Calculations with PBE in the unnamed plane-wave code are used to find the share of Al replaced by Ga that brings the band gap of Al2AsP (R3m) to 1.07 eV, within 0.03 eV. Calculations are available only at the following settings: 0, 25, 50, 75 and 100 %.

Starting at 75 %, the value comes out as 0.87 eV.

This is too low, and one run does not show which way to go. A second run at 50 % gives 1.07 eV. The target of 1.07 eV is thus met within the tolerance, and the search stops here.